Which of these 13 point defects in crystals that contain copper has a defect formation energy of 0.55 eV, within 0.10 eV? To find out, I calculate the defect formation energy for one candidate at a time with PBEsol in GPAW.

Here is the maximum shift of a host atom of each candidate, as known from earlier calculations:

\begin{tabular}{lrrr}
\hline
candidate & crystal structure & defect & max. shift of a host atom (Å) \\
\hline
Al6CuPt2 & P-3m1 & Cu interstitial, cell of 37 atoms & 0.1 \\
MgCuP & Pnma & P-on-Cu antisite, cell of 24 atoms & 0.5 \\
AlCuAg & P3m1 & Ag-on-Cu antisite, cell of 27 atoms & 0.1 \\
Ga2Cu2SeS3 & C2 & Cu-on-Ga antisite, cell of 32 atoms & 0.1 \\
CuSe2 & Pa-3 & Se vacancy, cell of 23 atoms & 0.1 \\
Mg3CuO4 & Pm-3m & Cu vacancy, cell of 31 atoms & 0.2 \\
Zn2InCuSe4 & I-42m & In vacancy, cell of 31 atoms & 0.2 \\
ZrCuSiAs & P4/nmm & As interstitial, cell of 33 atoms & 2.1 \\
ZrCuSiP & P4/nmm & H interstitial, cell of 33 atoms & 0.1 \\
InCuSe2 & I-42d & Cu vacancy, cell of 31 atoms & 0.1 \\
Al3Cu & P-3m1 & Al vacancy (next to 9 Al and 3 Cu), cell of 35 atoms & 0.0 \\
Al4Cu & I4/mmm & H interstitial, cell of 26 atoms & 0.1 \\
CuPt & R-3m & Pt vacancy, cell of 31 atoms & 0.1 \\
\hline
\end{tabular}

For point defects in crystals that contain copper, earlier results suggest that the maximum shift of a host atom and the defect formation energy mostly rise together: a larger maximum shift of a host atom tends to mean a higher defect formation energy. I chose the candidates with this in mind.

First came the Cu vacancy in InCuSe2. Its defect formation energy came out at 0.44 eV.

That is too low, so the next candidate has a larger maximum shift of a host atom: the Cu vacancy in Mg3CuO4, with 0.2 Å. It gave 0.57 eV.

Since that is close enough to 0.55 eV, this crystal is the one the search was meant to find, and the search ends after two runs.